**A target volume per atom for SrS (rock salt) and the biaxial strain in the (110) plane that yields it**

We vary the biaxial strain in the (110) plane for SrS (rock salt). The goal is a volume per atom of 27.39 Å³, within 0.09 Å³. The calculations use PBEsol in GPAW. The calculations can be done only at 0, +1.2, +2.4 and +3.6 %.

A first run at +1.2 % gives 27.11 Å³. Our value is too low. It is known that stretching a crystal usually gives it more volume. This points to +2.4 % as the next setting. With +2.4 %, the value is 27.55 Å³. No setting meets the tolerance. The neighbouring settings +1.2 % and +2.4 % bracket the target of 27.39 Å³. The closest result comes from +2.4 % and is 27.55 Å³. A straight line between the two results gives about +2.0 % for the target.